The task is to find a crystal with a formation energy of −3.0671 eV/atom, within 0.1000 eV/atom, among 13 crystals that contain germanium. Each candidate is calculated separately with PBEsol in VASP 6.6.1. The following table gives the volume per atom of the candidates. The values come from earlier calculations.

```
candidate      structure  volume per atom (Å³)
Ni2PdPtSi2Ge2         Pm                 13.94
GeSnSbCl            Amm2                 24.52
Si3GeO8               C2                 14.78
CoPt3SiGe3            Pm                 14.94
In2GeO2             C2/c                 18.85
Co2Ni2Si3Ge           Pm                 11.92
Hf3GeO8             P2/m                 11.63
Pt3Ge             I4/mcm                 15.02
AlCu6Ge             Pmm2                 12.12
MgGeSb2            I-42d                 31.18
TlAuGe            P6_3mc                 22.04
HfSi2GePb2N8          Cm                 11.82
SiGe5               Imm2                 22.24
```

Among crystals that contain germanium, a larger volume per atom has mostly gone with a higher formation energy in earlier results. The search uses this to choose among the candidates. The first candidate is Co2Ni2Si3Ge. Its formation energy comes out as −0.5531 eV/atom. The value lies above the target. A smaller volume per atom is called for, and Hf3GeO8, at 11.63 Å³, gives −3.1325 eV/atom. This meets the target of −3.0671 eV/atom within the tolerance. The crystal sought has been found after two runs.